Choice of pressure for a target density of Hf3Nb3C4 (P3m1)

The density of Hf3Nb3C4 (P3m1) should reach 10.616 g/cm³, within 0.030 g/cm³. The pressure needed for this is found by PBEsol calculations in GPAW. Only the settings 0, 2.5, 5 and 7.5 GPa are accessible to the calculations.

The first run, at 0 GPa, gives 10.260 g/cm³.

The current value is too low, and pressure raises the density. The search therefore moves to 2.5 GPa, which yields 10.402 g/cm³.

The step was too small. Going further, to 7.5 GPa, gives 10.668 g/cm³.

Since the target falls between the runs at 2.5 GPa and 7.5 GPa, the next run is at 5 GPa, giving 10.538 g/cm³.

None of the available settings meets the target. The results for 5 GPa and 7.5 GPa, which are neighbours, enclose 10.616 g/cm³ but both lie outside the tolerance. Of the two, 7.5 GPa is closer, with 10.668 g/cm³. Linear interpolation gives an estimate of about 6.5 GPa.